On the share of N replaced by Si required for a given lattice parameter c of AcN (wurtzite)

For AcN (wurtzite), the share of N replaced by Si is sought at which the lattice parameter c comes to 6.63 Å, within 0.01 Å. Each run is a calculation with PET-OMat-S in UPET 0.3.1. The set of settings at which calculations were possible is limited to 0, 5.56, 8.33 and 16.67 %.

Calculated at 0 %, the value is 6.42 Å. A value that is too low at an extreme setting leaves only one direction open. Accordingly, 8.33 % was examined next, and it gave 6.53 Å. On a linear estimate from the last two points, the target should be reached at roughly 15.9 %. At 16.67 %, the nearest setting available, the calculation gives 6.63 Å. Since this agrees with the target of 6.63 Å to within the tolerance, the search concludes after three runs.